The search is among 12 sheets that contain zirconium. The target is an ionisation energy of 6.970 eV, within 0.070 eV. Calculations are made singly, with PBE in VASP 6.6.1. The mean nearest-neighbour distance of each candidate is known from earlier calculations. The values are listed below.

```
candidate,mean nearest-neighbour distance (Å)
ZrHf3S8,2.55
Zr2SeS3,2.60
ZrHf3Te4Se4,2.75
ZrHfSeS3,2.58
ZrMo2O8,1.79
ZrSnS4,2.57
ZrHfSnSe6,2.70
Zr2Hf2Te3Se3S2,2.65
ZrHfS4,2.56
ZrHf2PtS8,2.49
ZrSnF6,2.08
Zr3TeS5,2.61
```

For sheets that contain zirconium, earlier results indicate that a larger mean nearest-neighbour distance mostly goes with a lower ionisation energy. The candidates are chosen with this in mind.

The search begins with ZrHf3Te4Se4. It gives 4.792 eV.

The value is too low. The next candidate, ZrSnF6, has a smaller mean nearest-neighbour distance (2.08 Å). For it, 6.964 eV is obtained.

This crystal meets the requirement. The search is finished after two runs.